# Ti2Si3C5 (P3m1): dependence of the minimum optical phonon frequency on pressure

Calculations with PBEsol in the unnamed plane-wave code were used to find the pressure that brings the minimum optical phonon frequency of Ti2Si3C5 (P3m1) to 82 cm⁻¹ within 1 cm⁻¹. Calculations are available only at 0, 5, 10 and 20 GPa.

The search starts at 10 GPa, with a result of 77 cm⁻¹. As the value is below the target and its dependence on the setting is not yet known, a further run was made at 5 GPa, yielding 82 cm⁻¹. This is within the tolerance, and the search ends after two runs.